### Search over share of Cu replaced by Fe for a wanted lattice parameter c of CoCu2 (I4/mmm)

For CoCu2 (I4/mmm), the share of Cu replaced by Fe was sought at which the lattice parameter c equals 10.44 Å, within 0.03 Å. The answer was obtained from PBEsol calculations in VASP 6.6.1. No runs can be made at settings other than 0, 5.56, 10 and 25 %.

A value of 11.02 Å was obtained from the first run, at 0 %. Since the first run already used an extreme setting and its value came out too high, the search could only continue in one direction. The next run was made at 10 %, which gave 10.82 Å. A linear estimate from the last two runs puts the target at about 29.0 %, so the nearest setting available, 25 %, was used next. It gave 10.44 Å. This agrees with the target of 10.44 Å within the tolerance. In total, three runs were made.